**Searching crystals of three elements for a chosen longitudinal speed of sound**

To find which of 13 crystals of three elements reached a longitudinal speed of sound of 2.925 km/s, within 0.200 km/s, candidates were calculated singly with PET-OMAD-S in UPET. Previous calculations supplied the starting point, namely the mean nearest-neighbour distance of each candidate, listed here.

\begin{tabular}{lr}
\hline
candidate & mean nearest-neighbour distance (Å) \\
\hline
MgCdS2 (R3m) & 2.46 \\
Ti2MoN3 (P-3m1) & 2.10 \\
YScN2 (P2/m) & 2.31 \\
CdSnAs2 (I-42d) & 2.63 \\
Y4HfN5 (I4/m) & 2.32 \\
Cu3PS4 (Pm) & 2.17 \\
Al5AsP4 (Cm) & 2.38 \\
TaNbSb4 (P2/c) & 2.84 \\
WMoSi4 (Pmmn) & 2.59 \\
YIn2N3 (P-3m1) & 2.36 \\
TiTa2C3 (Immm) & 2.19 \\
BaIF (P4/nmm) & 2.97 \\
SrMgSi (P4/nmm) & 2.94 \\
\hline
\end{tabular}

Previous calculations on crystals of three elements had shown a tendency for the longitudinal speed of sound to be lower when the mean nearest-neighbour distance was larger. That tendency guided which candidate came next.

The search began with Y4HfN5, which gave 7.217 km/s. Too high, and the search moved to a larger mean nearest-neighbour distance, choosing BaIF (2.97 Å), which gave 2.884 km/s. That was close enough to 2.925 km/s, so this crystal was the one the search had been looking for. It took two runs.